**HfSnS4 (P-3m1): strain along [11-20] under uniaxial stress required for a given density**

We seek the strain along [11-20] under uniaxial stress that brings the density of HfSnS4 (P-3m1) to 5.17 g/cm³, within 0.01 g/cm³, using r2SCAN+D3(BJ) calculations in VASP. Runs can be made only at -1.6, -0.8, 0, +0.8 and +1.6 %.

Starting at 0 %: 5.22 g/cm³. Result so far: too high. Known relation: stretching a crystal usually lowers its density. Next setting accordingly: +0.8 %. Value: 5.19 g/cm³. The last two runs, joined by a straight line, put the target near +1.33 %. Run at +1.6 %, the closest available: 5.17 g/cm³. This is close enough to the target, and the search ends here after three runs.